# A search by maximum zone-centre phonon frequency without LO shift among crystals that contain zirconium

Which of 11 crystals that contain zirconium has a maximum zone-centre phonon frequency without LO shift of 380.65 cm⁻¹, within 10.00 cm⁻¹? We calculate the maximum zone-centre phonon frequency without LO shift with PET-OMat-S in UPET, one candidate at a time. The following table collects the volume per atom of the candidates, as earlier calculations give it.

```json
[
  {"candidate": "ZrTiSi", "structure": "P-62m", "volume per atom (Å³)": 17.67},
  {"candidate": "SrZrPI", "structure": "R3m", "volume per atom (Å³)": 27.54},
  {"candidate": "Zr5Si2C3", "structure": "R-3m", "volume per atom (Å³)": 15.65},
  {"candidate": "Zr2CuPt", "structure": "P4/mmm", "volume per atom (Å³)": 18.10},
  {"candidate": "ZrHfNi2Si4", "structure": "Pm", "volume per atom (Å³)": 14.35},
  {"candidate": "Zr4Se3S", "structure": "Pm-3m", "volume per atom (Å³)": 19.85},
  {"candidate": "ZrNb3Si4", "structure": "Pm", "volume per atom (Å³)": 16.07},
  {"candidate": "ZrTaNb2N4", "structure": "P4mm", "volume per atom (Å³)": 11.24},
  {"candidate": "ZrHf2NbSi4", "structure": "Pmmm", "volume per atom (Å³)": 17.38},
  {"candidate": "ZrHf5N6", "structure": "P-3m1", "volume per atom (Å³)": 11.74},
  {"candidate": "ZrV2Co2", "structure": "I4/mmm", "volume per atom (Å³)": 14.78}
]
```

To choose among the candidates, the search uses what earlier results show for crystals that contain zirconium, namely that a larger volume per atom mostly comes with a lower maximum zone-centre phonon frequency without LO shift.

We begin with Zr2CuPt and obtain 216.29 cm⁻¹. Since the value is too low, we choose ZrHf5N6, with a smaller volume per atom of 11.74 Å³. The calculation gives 513.39 cm⁻¹. From a straight line through the last two results, the target corresponds to a volume per atom of about 14.58 Å³. Of the crystals left, ZrV2Co2 (14.78 Å³) fits best and returns 288.59 cm⁻¹. A straight line through the last two results puts the target at a volume per atom of about 13.54 Å³. Among the crystals left, ZrHfNi2Si4 comes nearest with 14.35 Å³, and it gives 401.22 cm⁻¹. The search ends here without a match. The results so far, together with the rule that guides the search, place the wanted crystal at a volume per atom between 14.35 Å³ and 14.78 Å³, but none of the untried candidates falls in that range. The closest result is that of ZrHfNi2Si4, at 401.22 cm⁻¹.